We want to know at what thickness of a film with (110) faces the density of states near the Fermi level of Al2CoRh (P4/mmm) comes to 0.537 states/eV per atom, give or take 0.010 states/eV per atom. To find out, we run optB88-vdW in SIESTA. The geometries come from an earlier relaxation with PBE. The settings we are able to run are 4.2, 6.2, 8.3 and 10.4 Å, and no others.

Starting at 4.2 Å, we obtain 1.010 states/eV per atom. The first run, at the outermost setting, gave a value that is too high. With that, the search can only move in one direction. Next comes 6.2 Å, with a result of 0.632 states/eV per atom.

The direction was right but the step was too small. Going on to 10.4 Å, we get 0.532 states/eV per atom. The result lies within the tolerance, which completes the search.